## Search among crystals of two elements for a given transverse speed of sound

Task: find, among 8 crystals of two elements, a crystal whose transverse speed of sound is 1.632 km/s (tolerance 0.200 km/s). Method: PBE+SOC, program: unnamed code, one candidate per run.

The following table lists the mean nearest-neighbour distance of each candidate, known from earlier calculations.

| candidate | mean nearest-neighbour distance (Å) |
|---|---|
| TiC (rock salt) | 2.17 |
| BaCa3 (Fm-3m) | 3.92 |
| ScN (rock salt) | 2.26 |
| CdSe (wurtzite) | 2.68 |
| NbN (rock salt) | 2.21 |
| HfC (rock salt) | 2.32 |
| HfN (rock salt) | 2.27 |
| NbC (rock salt) | 2.24 |

Among crystals of two elements, a larger mean nearest-neighbour distance has mostly gone with a lower transverse speed of sound in earlier results. The search uses this as a guide.

First candidate: ScN, with 6.050 km/s. Too high, so a larger mean nearest-neighbour distance is chosen: BaCa3, at 3.92 Å. Result: 1.818 km/s. The result is within the tolerance, so this is the crystal that was looked for.